For WMoO6 (P4mm), the biaxial strain in the (001) plane is sought that gives a mean nearest-neighbour distance of 1.806 Å to within 0.002 Å. Each setting is evaluated with r2SCAN in VASP. Because the runs were restricted to -3, -2, -1 and 0 %, intermediate settings are not considered here.

Starting at -2 %, the calculation returns 1.795 Å. It is known that stretching a crystal usually moves its atoms apart. With the current value too low, the search therefore continues at 0 %, where the result is 1.811 Å. The last two runs, joined by a straight line, point to roughly -0.6 %. Since -1 % is the nearest setting available, it is calculated next and gives 1.803 Å. The target 1.806 Å falls between the results for -1 % and 0 %, which are adjacent settings. Both miss the tolerance. Closest: -1 %, at 1.803 Å. A straight line between the two results crosses the target near -0.6 %.